This section identifies which of 10 crystals that contain cadmium reaches a minimum direct gap of 1.11 eV to within 0.07 eV. Each candidate is calculated in turn with r2SCAN+D3(BJ) in VASP 6.6.1. The crystal structures had been relaxed with PBE before these calculations.

The mean atomic mass, known beforehand for all candidates, is given in the table below.

| candidate | mean atomic mass (u) |
|---|---|
| Mg2Cd3HgTe6 (Cm) | 112.67 |
| ZnCdGe2O6 (R3) | 41.90 |
| Mg2Cd2HgTe5 (P3m1) | 111.20 |
| Cd6HgTe7 (R3m) | 126.30 |
| MgZnCdS3 (P3m1) | 49.71 |
| ZnIn4CdO8 (F-43m) | 54.65 |
| ZnCdSe2 (P3m1) | 83.93 |
| CdSO4 (Pmn2_1) | 34.74 |
| BaCdSbF (P4/nmm) | 97.62 |
| Cd4PbSe5 (Imm2) | 105.17 |

Earlier results for crystals that contain cadmium link a higher mean atomic mass to a smaller minimum direct gap in most cases, and the candidates are chosen accordingly.

The calculation begins with ZnIn4CdO8 and yields 1.61 eV. The value is too high. We therefore turn to ZnCdSe2, whose mean atomic mass is higher at 83.93 u, and obtain 1.13 eV. This crystal is therefore the one sought, found after two runs.